Which of the 9 crystals that contain selenium reaches an effective hole mass of 0.58 mₑ, within 0.01 mₑ, follows from calculations with PBE in VASP 6.6.1, run for one candidate at a time.

Earlier calculations provide the band gap of every candidate. The table shows these values.

| candidate | structure | band gap (eV) |
|---|---|---|
| ZnCd6Te6Se | Cm | 0.5 |
| ZnPbSe2 | P3m1 | 0.7 |
| Pb2SeS | Fd-3m | 0.4 |
| Zn3CdSe2S2 | Fmm2 | 1.2 |
| LiZn2InSe4 | I-42m | 1.4 |
| ZnCdSeS | Pm | 0.8 |
| Sc2Sn2Te4Se | Cm | 0.6 |
| Zn6Te4SeS | C222 | 0.9 |
| Mg2BeSeS2 | P3m1 | 2.5 |

In earlier results for crystals that contain selenium, the effective hole mass is mostly larger when the band gap is larger. The candidates are chosen with this in mind.

The search starts with ZnCdSeS, whose effective hole mass comes out at 0.24 mₑ. The result falls short of the target. The search moves to a larger band gap and takes Mg2BeSeS2 (2.5 eV), which gives 0.58 mₑ. This crystal meets the target of 0.58 mₑ, so no further candidate follows.